The question addressed here is what pressure gives GeC (wurtzite) a volume per atom of 12.216 Å³, allowing a deviation of 0.020 Å³. It is answered by calculations with GFN1-xTB in tblite. Runs can be carried out at 0, 1.5, 3 and 4.5 GPa and at no other settings.

A first calculation at 0 GPa gives a value of 12.428 Å³. The result up to this point is too high. Given that pressure lowers the volume per atom, the setting 3 GPa is taken next, and it gives 12.208 Å³. The tolerance is satisfied with this run, which concludes the search after two runs.